### A target effective electron mass among crystals that contain strontium

The task is to find, among 8 crystals that contain strontium, a crystal whose effective electron mass is 1.01 mₑ within 0.04 mₑ. The calculations use revPBE+D3(BJ) in CP2K 2026.2. They are done one candidate at a time. Before these calculations, all structures had been relaxed with PBEsol.

Previous calculations already give one property for each candidate. That property is the band gap. The table shows it.

```
candidate   structure  band gap (eV)
Ba3SrSi4N8         Cm           3.03
Sr3CaHF7         Amm2           5.35
BaSr3HF7         Amm2           5.10
SrSiN2           Cmce           2.79
SrGa2As2       P2_1/c           1.05
Sr3MgHF7         Amm2           4.59
SrSO3          P2_1/m           4.45
BaSr3Si4N8         Cm           2.92
```

We know something from earlier results. In crystals that contain strontium, the effective electron mass is mostly larger when the band gap is larger. The search uses this. The search begins with BaSr3HF7, which gives 1.73 mₑ. The result is too high. Ba3SrSi4N8 has a smaller band gap, namely 3.03 eV. It comes out at 1.03 mₑ. This is the crystal we were looking for. Its result matches the target, 1.01 mₑ.